### Searching crystals that contain zinc for a target minimum direct gap

Our task is to find, among 11 crystals that contain zinc, a crystal with a minimum direct gap of 1.92 eV, within 0.20 eV. Each candidate is calculated in turn with r2SCAN, using VASP 6.6.1. The geometries entering these calculations come from a prior relaxation with PBEsol. To steer the search we use the mean atomic mass, which is already known for every candidate, as shown in the table below.

| candidate | mean atomic mass (u) |
|---|---|
| Zn2GePbO6 (R3) | 50.7 |
| Sr2ZnTeO6 (C2/m) | 46.4 |
| KZn2BCl2O3 (R32) | 33.3 |
| ZnSe (zinc blende) | 72.2 |
| MgZnO2 (P-4m2) | 30.4 |
| MgZnCd3Te5 (Cm) | 106.5 |
| CaZnO2 (Pmmn) | 34.4 |
| Mg3ZnSe4 (R-3m) | 56.8 |
| KZnF3 (cubic perovskite) | 32.3 |
| Zn3NCl3 (Pm-3m) | 45.2 |
| CaZnC2O6 (R-3) | 22.5 |

Among crystals that contain zinc, a higher mean atomic mass has mostly gone together with a smaller minimum direct gap in earlier results. We use this trend to decide which candidate to try next. Our first choice is CaZnC2O6, for which we obtain 5.64 eV. As the last result is too high, we pick Mg3ZnSe4, whose mean atomic mass of 56.8 u is higher, and find 1.83 eV. This crystal thus meets the target of 1.92 eV within the tolerance, and the search is complete after two runs.